Calculations with HSE06@PBE in GPAW 26.7.0 are used to find the strain along [100] under uniaxial stress at which KNbO3 (P4mm) has a band gap of 3.453 eV. A deviation of up to 0.005 eV is accepted. The structures come from an earlier relaxation with PBEsol. A run can be set up at -1, 0, +1 and +2 %, but not at any other setting.

Starting at 0 %, the calculation gives 3.484 eV. The value is too high. With only one run the direction is unknown, so the next run is at −1 %. It gives 3.520 eV. Drawing a straight line through the last two results puts the target near +0.9 %. The next run is at +1 %, the nearest setting available, and gives 3.453 eV. This result is close enough to the target, so no further run is needed.